Target shear modulus in crystals of space group R-3

We look for a shear modulus of 23.02 GPa, within 2.00 GPa, among 11 crystals of space group R-3. Each candidate gets its own PBE calculation in VASP 6.6.1. We start from earlier calculations of the formation energy. The table gives it for every candidate.

```
candidate,formation energy (eV/atom)
ZnGeO3,-1.55
CdSnO3,-1.43
Y2ScAlO6,-3.39
Sc2AlBiO6,-2.68
MgTiB2O6,-2.69
MgHfO3,-3.20
Li2NbAsO6,-2.03
ScAlGa2O6,-2.49
Zr8O13,-3.11
KBiO3,-1.19
ZnSiO3,-2.13
```

Earlier results for crystals of space group R-3 show that a higher formation energy mostly goes with a lower shear modulus. This guides the choice among these candidates. Sc2AlBiO6 is calculated first and gives 69.74 GPa. Above target. We move to a higher formation energy and calculate KBiO3, at -1.19 eV/atom. This gives 22.98 GPa. This crystal is the one we were looking for. The search ends after two runs.